# Finding the biaxial strain in its plane at which InSe (single layer) reaches a wanted minimum direct gap

This search targets a minimum direct gap of 1.425 eV (within 0.020 eV) for InSe (single layer), varying the biaxial strain in its plane. All runs use PBE in VASP. Runs can be performed at -0.5, 0, +0.5 and +1 %, but not at any intermediate setting.

At 0 %, the first result is 1.464 eV. The value is above the target. A second run at -0.5 % is needed to find the direction, and gives 1.547 eV. We reverse direction and run at +0.5 %, obtaining 1.381 eV. We close the search with 0 % as the best setting, at 1.464 eV, though it is outside the tolerance. The target of 1.425 eV lies between the results for the neighbours 0 % and +0.5 %, and a straight line between them meets it at about +0.23 %.

Here is the full list of runs, in the same order as they were made.

```
strain (%)	minimum direct gap (eV)
0	1.464
-0.5	1.547
0.5	1.381
```